Among 14 crystals of two elements, we look for one whose density comes to 2.33 g/cm³ within 0.30 g/cm³, calculating the density with PBE in the unnamed code for one candidate after another.

For guidance we have the mean atomic mass of each candidate, which is known in advance and given in the following table.

| candidate | structure | mean atomic mass (u) |
|---|---|---|
| Mo2Sn | rutile | 103.5 |
| Ti3Au4 | Pm-3m | 133.1 |
| CaAu4 | Cmmm | 165.6 |
| BeSe5 | P6/mmm | 67.3 |
| SrTe | CsCl type | 107.6 |
| Pd2Ru | cubic Laves | 104.6 |
| Sb3O2 | R-3m | 79.5 |
| B5P | P6/mmm | 14.2 |
| ZrB2 | Pmmn | 37.6 |
| KP3 | R-3m | 33.0 |
| CaF | wurtzite | 29.5 |
| Be2P | P-6m2 | 16.3 |
| CuH8 | P4/mmm | 8.0 |
| KRe | Pmma | 112.7 |

In earlier results for crystals of two elements, the mean atomic mass and the density have mostly risen together, so that a higher mean atomic mass points to a higher density. This serves as a guide for the search.

For the first candidate, KRe, the density is found to be 6.18 g/cm³. To bring the result down, a crystal with a lower mean atomic mass is chosen, namely BeSe5 at 67.3 u, and it yields 3.37 g/cm³. The last two results, read as a straight line, place the target at a mean atomic mass of about 50.5 u. This points to ZrB2, the nearest of the remaining candidates at 37.6 u, which gives 5.23 g/cm³. That ZrB2 moves the result away from the target runs against the rule of thumb and indicates that more than the mean atomic mass is involved. The search continues from here. Since the result exceeds the target, we turn to a lower mean atomic mass and take CuH8, with 8.0 u, which gives 1.56 g/cm³. Taking the last two results as lying on a straight line, one expects the target near a mean atomic mass of 14.2 u. We therefore calculate B5P, whose mean atomic mass of 14.2 u is the closest left, and obtain 2.45 g/cm³. That agrees with 2.33 g/cm³ within the tolerance, so this crystal is the one we were looking for.